**Tuning the mean nearest-neighbour distance of BaSrZr2O6 (P4/mmm) by pressure**

Question: at which pressure does the mean nearest-neighbour distance of BaSrZr2O6 (P4/mmm) reach 2.257 Å, within 0.001 Å? Answered by calculations with rSCAN in VASP. Restriction: the setting is limited to 0, 1.5, 3, 4.5 and 6 GPa.

First result, at 4.5 GPa, is 2.238 Å. Result so far: too low. Known relation: pressure usually brings the atoms closer together. Next setting accordingly: 1.5 GPa. Value: 2.251 Å.

The last two runs, joined by a straight line, put the target near 0.1 GPa. Run at 0 GPa, the closest available: 2.257 Å. This is close enough to the target, and the search ends here after three runs.